Data on Al2CoRu (P4/mmm): Fermi velocity versus strain along [001] under uniaxial stress

The aim here is to find the strain along [001] under uniaxial stress at which the Fermi velocity of Al2CoRu (P4/mmm) reaches 4.55 ×10⁵ m/s within 0.04 ×10⁵ m/s, using r2SCAN calculations in VASP. The crystal structures used here had been relaxed beforehand with PBEsol. Runs are available at -3, -1.5, 0, +1.5 and +3 % and at no other settings, which means the setting in question can only be one of these.

Starting at -1.5 %, the calculation gives 4.38 ×10⁵ m/s. Being too low, this value calls for a second run to settle the direction, made at -3 % and giving 4.17 ×10⁵ m/s. A straight line through the last two runs reaches the target at about -0.3 %, so the nearest available setting, 0 %, is taken next and gives 4.56 ×10⁵ m/s. The result is within the tolerance of the target, which concludes the search.